The Young's modulus of NaCl (rock salt) is to be brought to 49.85 GPa, within 1.00 GPa, by choosing the pressure. The calculations use VASP with PBEsol. Calculations can be done at 0, 2, 4 and 6 GPa and at no other setting.

Starting at 0 GPa, the result is 39.25 GPa. A value that is too low at the outermost setting leaves a single direction open. The search therefore continues with 4 GPa and obtains 53.08 GPa. The target is bracketed by the runs at 0 GPa and 4 GPa. A run at 2 GPa, in between, gives 47.09 GPa. Both 2 GPa and 4 GPa miss 49.85 GPa, although the target lies between their results and no setting exists between them. The best available choice is 2 GPa, which gives 47.09 GPa. A linear estimate puts the crossing near 2.9 GPa.